## Dependence of the minimum direct gap of SiO2 (rutile) on pressure

A target minimum direct gap of 8.313 eV for SiO2 (rutile), within 0.030 eV, is approached by varying the pressure, with each run computed using PBE0@PBE in GPAW. The crystal structures had been relaxed beforehand with PBEsol. Calculations were restricted to 0, 2.5, 5 and 7.5 GPa.

The first run, at 2.5 GPa, gives 8.400 eV. The result is too high. Since a single run does not indicate which direction to take, a further calculation at 7.5 GPa is made, yielding 8.676 eV.

A linear estimate from the last two runs places the target near 0.9 GPa, so the closest available setting, 0 GPa, is used next and yields 8.256 eV. No setting meets the tolerance. The neighbouring settings 0 GPa and 2.5 GPa give results either side of the target of 8.313 eV, but neither lies close enough. The nearer is 0 GPa, with 8.256 eV, and a straight line between the two results reaches 8.313 eV at about 1.0 GPa.